Search over pressure for a target lattice parameter a in BaZrAl2O6 (R32)

This section determines the pressure required for BaZrAl2O6 (R32) to reach a lattice parameter a of 5.3631 Å within 0.0030 Å. All runs were performed in VASP at the PBE level. Only the settings 0, 2, 4 and 6 GPa can be used for the runs.

The search was started at 0 GPa, where a value of 5.4015 Å was obtained. As the result is too high and pressure usually shortens the lattice parameters, the search was moved accordingly. With 4 GPa, 5.3638 Å was obtained. With this result inside the tolerance, the search was concluded after two runs.